Among 14 crystals that contain silicon, which one has a band gap of 2.187 eV, to within 0.200 eV? Each candidate is calculated in turn with HSE06@PBE, using GPAW. Before these calculations, all structures were relaxed using r2SCAN. The following table gives the known mean atomic mass for each candidate.

```
candidate  structure  mean atomic mass (u)
Na2HgSiO4     C222_1                  42.3
HfSi2GeO8     P222_1                  36.3
SnSiO4          Cmmm                  35.1
Si2GeSnO8         Pm                  31.3
ZnSi2SnO6       C2/c                  33.6
SiO2          P3_121                  20.0
La2MgSiO6     P4/mmm                  42.6
Cs2SiCl6       Fm-3m                  56.3
SiGeS2O2          C2                  32.8
Hf5SiN8        F-43m                  73.8
SiSn            C2/m                  73.4
Si3N4           P31c                  20.0
Zr3SiO8         P2/m                  35.8
Na2SrSiS4      P-42c                  36.2
```

For crystals that contain silicon, previous calculations suggest that as the mean atomic mass rises, the band gap tends to fall. We choose the next candidate on that basis.

1. The search begins with Cs2SiCl6, for which the result is 4.725 eV.
2. The value lies above the target, and the next choice is therefore Hf5SiN8, with a higher mean atomic mass of 73.8 u. Its result is 2.219 eV.

This crystal meets the requirement, so no further candidates need to be checked.